The electron affinity of MgZn3O4 (Imm2) should come to 3.639 eV, give or take 0.020 eV. We vary the thickness of a film with (100) faces and compute the electron affinity with PBEsol in SIESTA 5.4.2. The available settings are 3.5, 5.2, 6.9 and 8.6 Å. No other settings can be run.

First run: 8.6 Å, giving 3.679 eV.

After a first run at the end of the range that came out too high, only one direction is left. 6.9 Å gives 3.630 eV.

The value is close enough. The search ends after two runs.